Using PBEsol in the unnamed plane-wave code, calculate the ionisation energy of 9 films that contain antimony one by one until one comes to 4.26 eV within 0.03 eV.

From previous calculations, the mean nearest-neighbour distance of each candidate is as follows.

| candidate | crystal structure | film | mean nearest-neighbour distance (Å) |
|---|---|---|---|
| K2HfSb2S6(10-10) | P-3 | 17.6 Å | 2.6077 |
| ZnSnSbAs(11-20) | R3m | 10.6 Å | 2.5469 |
| Li3SbO4(100) | I4/mmm | 8.3 Å | 1.9766 |
| Ga3In3Sb2As4(010) | Cm | 19.2 Å | 2.5364 |
| Ga2InB2Sb5(11-20) | R3m | 4.1 Å | 2.3785 |
| In2SbAs(11-20) | R3m | 8.9 Å | 2.6927 |
| GeSb2Te2Se2(0001) | R-3m | 13.0 Å | 2.8734 |
| AlIn4Sb5(010) | Cm | 6.9 Å | 2.7611 |
| ZnSiSb2(11-20) | R3m | 4.3 Å | 2.5173 |

Past results for films that contain antimony: where the mean nearest-neighbour distance is larger, the ionisation energy is mostly lower. Choosing candidates on that basis. The first crystal calculated is In2SbAs(11-20), giving 4.74 eV. The value is too high, so the next pick has a larger mean nearest-neighbour distance. GeSb2Te2Se2(0001), with 2.8734 Å, gives 4.25 eV. GeSb2Te2Se2(0001) meets the target with 4.25 eV, after two runs.